Can one of 12 crystals that contain zinc reach an effective hole mass of 2.20 mₑ? A match within 0.06 mₑ counts. We test candidates one after another with PBE, run in GPAW 26.7.0.

Earlier calculations supply one number per candidate: its minimum direct gap. The table gives these numbers.

```
candidate     structure  minimum direct gap (eV)
MgZn2HgTe4        P-4m2                    0.711
MgZn2CdTe4           Cm                    1.106
Zn2CdS3            P3m1                    1.399
ZnCdSn2O4            Pm                    0.857
Zn2CdHgS4         P-42m                    0.908
CaZn3O4              Pm                    1.287
Zn2CdSe2S         I-4m2                    0.995
LiZnF3             Pnma                    4.000
K6ZnTe4          P6_3mc                    1.625
ZnPbTeSe           P3m1                    1.423
Zn3Cd5SeS7         P3m1                    0.664
Zn4SiGeSn2N8         P1                    1.135
```

Earlier results give a useful hint, at least for crystals that contain zinc. The minimum direct gaps and effective hole masses mostly move together. So a candidate with a larger minimum direct gap likely has a larger effective hole mass.

1. First up is Zn3Cd5SeS7, with an effective hole mass of 0.45 mₑ.
2. That falls short. Next is LiZnF3, whose minimum direct gap is larger at 4.000 eV. The calculation yields 2.21 mₑ.

This is the crystal the search was looking for.